# The band gap of crystals that contain sulfur: a screening

The task: among 9 crystals that contain sulfur, find a crystal with a band gap of 2.382 eV, within 0.050 eV. VASP 6.6.1 with N12-SX calculates one candidate after another. We use crystal structures that r2SCAN+D3(BJ) relaxed beforehand. The table below lists the mean atomic mass of each candidate, which is already known:

```
candidate  structure  mean atomic mass (u)
HfS2           Fd-3m                 80.87
PtS2       CdI2 type                 86.40
SnS2            R-3m                 60.94
HfS2            Pa-3                 80.87
Pt2SeS3        P-3m1                 94.22
SiS2       CdI2 type                 30.74
HfS2            R-3m                 80.87
HfS2       CdI2 type                 80.87
PtSeS           P3m1                102.04
```

Earlier results for crystals that contain sulfur guide the search. In these crystals, the band gap is mostly smaller when the mean atomic mass is higher. Starting with HfS2 (Fd-3m), we find a band gap of 1.436 eV. The result lies below the target. We therefore turn to SiS2, whose mean atomic mass of 30.74 u is lower, and obtain 2.382 eV. The crystal thus fulfils the condition, and the search ends after two runs.